# Pressure required for a target density in Pb2NCl (R-3m)

At which pressure does the density of Pb2NCl (R-3m) come to 8.905 g/cm³, within 0.020 g/cm³? Calculations with r2SCAN in VASP are used to answer this. Results can be obtained for 0, 1, 2 and 3 GPa, and for no setting in between or beyond.

Starting at 0 GPa, the result is 8.630 g/cm³. The next run uses 2 GPa and gives 8.898 g/cm³. It was chosen because the value so far is too low and pressure raises the density. The result lies close enough to the target of 8.905 g/cm³, so no further run is needed.